### Search over pressure for a target lattice parameter a of SnPbTeS (P4/mmm)

The task is to find the pressure at which SnPbTeS (P4/mmm) has a lattice parameter a of 4.3341 Å, within 0.0040 Å. The calculations use revTPSS in VASP. Runs are possible only at 0, 1, 2 and 3 GPa.

The first run, at 3 GPa, gives 4.3069 Å. So far the value is too low. It is known that pressure usually shortens the lattice parameters. This points to 1 GPa as the next setting. The result is 4.3590 Å. Joined by a straight line, the last two runs reach the target at about 2.0 GPa. So the next run is at 2 GPa, the nearest setting available. It gives 4.3322 Å. This is within the tolerance. The search ends.